The task was to find the biaxial strain in the (0001) plane at which the strain normal to the plane of AlN (wurtzite) reached 1.8 %, within 0.2 %. This was answered with calculations using MEAM in LAMMPS 22 Jul 2025. Calculations were possible only at -2, -1, +1 and +2 %, so the search was restricted to these settings.

Starting at +2 %, the calculation returned -2.2 %.

So far the value had been too low. It is established that a crystal that is stretched in a plane usually gets thinner across it, so +1 % was chosen for the next run, and it gave -1.0 %.

From the last two runs, a linear estimate placed the target near -1.3 %. We used the closest available setting, -1 %, and obtained 1.0 %.

A straight line through the last two runs reached the target at about -1.8 %. The nearest available setting was -2 %, which gave 1.9 %.

The value fell within the tolerance around the target of 1.8 %, which ended the search.